**The lattice parameter c of CaHfSO2 (P4/mmm) as a function of pressure**

For CaHfSO2 (P4/mmm), we seek the pressure at which the lattice parameter c comes to 4.9774 Å within 0.0090 Å, using PBE calculations in VASP. Calculations are available only at 0, 3, 6 and 9 GPa, so the answer must be chosen from these settings.

The search begins at 0 GPa with a value of 5.1570 Å. The value so far is too high. Since pressure usually shortens the lattice parameters, the next run uses 6 GPa, which gives 5.0290 Å. A linear estimate from the last two results puts the target at about 8.4 GPa, so the run is made at 9 GPa, the closest setting available, and gives 4.9779 Å. This agrees with the target of 4.9774 Å within the tolerance, so the search ends after three runs.

The table below lists all runs described above, in the order in which they were performed.

| pressure (GPa) | c (Å) |
|---|---|
| 0 | 5.1570 |
| 6 | 5.0290 |
| 9 | 4.9779 |